### Biaxial strain in the (100) plane as a control on the volume per atom of ScNi6Te2C2 (Pm)

We ask at which biaxial strain in the (100) plane the volume per atom of ScNi6Te2C2 (Pm) reaches 14.09 Å³, within 0.03 Å³, and answer with PBEsol calculations in the unnamed plane-wave code. The answer has to come from a fixed set of settings, because runs are possible only at -1.2, 0, +1.2 and +2.4 %.

At 0 %, our first run yields 14.29 Å³. So far the result is too high. We know that stretching a crystal usually gives it more volume. This points us to -1.2 %, and the run there gives 14.08 Å³. We are now within the tolerance, so no further run is needed. The search takes two runs in total.